**Which of the crystals of space group P4/mmm reaches a wanted elastic constant C11**

Here I try to find, out of 11 crystals of space group P4/mmm, one whose elastic constant C11 is 276.8 GPa within 10.0 GPa. Each candidate is calculated separately with MACE-MPA-0 in MACE. Earlier calculations provide the mean nearest-neighbour distance for each candidate, as follows.

```
candidate   mean nearest-neighbour distance (Å)
Ba3CaN2O                                 2.5417
Ba3Hf2SnO9                               2.2682
KLaZr2O6                                 2.2487
Fe6Pd5Pt                                 2.6941
Mg4PbBi2P2                               2.7215
CsBaI2Cl                                 3.4901
LaTi2AgO6                                2.1081
SrNb2PbO6                                2.2098
TaAl2Rh                                  2.7548
KLaTi2O6                                 2.1158
AlCuPt6                                  2.7549
```

Earlier results for crystals of space group P4/mmm show that those with a larger mean nearest-neighbour distance mostly have a lower elastic constant C11. I used this to choose among the candidates. Starting with CsBaI2Cl, I obtain an elastic constant C11 of 26.6 GPa. That is too low, so I take a crystal with a smaller mean nearest-neighbour distance next: Ba3CaN2O, with 2.5417 Å. It gives 73.8 GPa. Since the value is below the target, I choose LaTi2AgO6, whose mean nearest-neighbour distance is smaller at 2.1081 Å. Its result is 320.2 GPa. A linear estimate from the last two results points to a mean nearest-neighbour distance near 2.1845 Å. The closest remaining candidate is SrNb2PbO6, at 2.2098 Å, which gives 306.2 GPa. The last two results, joined by a straight line, suggest a mean nearest-neighbour distance of about 2.4234 Å. I take Ba3Hf2SnO9 (2.2682 Å) as the nearest candidate left and get 280.3 GPa. This crystal meets the target of 276.8 GPa, which ends the search.